**Finding a target effective hole mass among crystals that contain hafnium**

This section looks for an effective hole mass of 1.208 mₑ, within 0.070 mₑ, among 13 crystals that contain hafnium. We compute the effective hole mass of each candidate separately, with PBE in GPAW. The minimum direct gap of each candidate is known from earlier calculations. The values are listed below.

```
candidate           minimum direct gap (eV)
HfSi2GeO8 (P3m1)                      3.716
Hf2Pt2SeS7 (Cm)                       0.820
Zr2HfSiO8 (I-4)                       4.174
BaSrHfTiO6 (F-43m)                    2.446
Zr2HfSnO8 (Amm2)                      2.835
Hf5GeN8 (R-3m)                        0.752
MgHfAl2O6 (R32)                       3.704
HfAl2PbO6 (R32)                       3.111
HfSi2GeN4O2 (P1)                      3.757
HfCdSi2O7 (C2)                        3.732
HfSnO4 (I4_1md)                       2.122
ZrHfTiO6 (P3m1)                       1.996
HfSiO4 (Pmc2_1)                       5.092
```

Among crystals that contain hafnium, earlier results link a larger minimum direct gap to a larger effective hole mass in most cases. This guides the search.

1. For HfAl2PbO6, the first candidate, the effective hole mass is 1.338 mₑ.
2. This lies above the target. We therefore try Zr2HfSnO8, whose minimum direct gap is smaller, at 2.835 eV. Its result is 1.589 mₑ.
3. This result goes the wrong way. By the rule of thumb, Zr2HfSnO8 should have come closer. Clearly the minimum direct gap is not the only factor. The search continues. Since the result is too high, ZrHfTiO6 comes next. Its minimum direct gap of 1.996 eV is smaller. The calculation gives 0.713 mₑ.
4. A linear estimate from the last two results points to a minimum direct gap near 2.470 eV. The closest remaining candidate is BaSrHfTiO6 (2.446 eV). Its result is 1.215 mₑ.

This is the crystal that was looked for. The search took four runs.